The question is which pressure gives TaNb3O8 (C2/m) a mean nearest-neighbour distance of 2.003 Å, allowing 0.002 Å. It is settled by MACE-MPA-0 calculations in MACE. Runs exist for 0, 5, 10 and 15 GPa only.

A first calculation at 0 GPa returns 2.021 Å. So far the result is too high, and pressure usually brings the atoms closer together. The search therefore moves to 5 GPa, which gives 2.004 Å. Here the result is close enough to 2.003 Å to fall within the tolerance, which ends the search.